**Progress report: biaxial strain in the (10-10) plane and the density of C (P6_3/mmc)**

This part concerns C (P6_3/mmc). Using non-SCC DFTB calculations in DFTB+, I search for the biaxial strain in the (10-10) plane at which its density is 3.61 g/cm³, give or take 0.02 g/cm³. I have set up calculations at -4.5, -3, -1.5 and 0 % only. Settings between these values are not possible.

My first calculation was at 0 %. The result is 3.50 g/cm³. The value so far was too low. Since stretching a crystal usually lowers its density, I moved to -3 %, on the side this points to, and obtained 3.70 g/cm³. A straight line through the last two runs reaches the target at about -1.6 %. The nearest available setting is -1.5 %, which gives 3.60 g/cm³. This is within the tolerance, so I stopped the search after three runs.

The runs described in this report are summarised below in the order they were made.

| strain (%) | density (g/cm³) |
|---|---|
| 0 | 3.50 |
| -3 | 3.70 |
| -1.5 | 3.60 |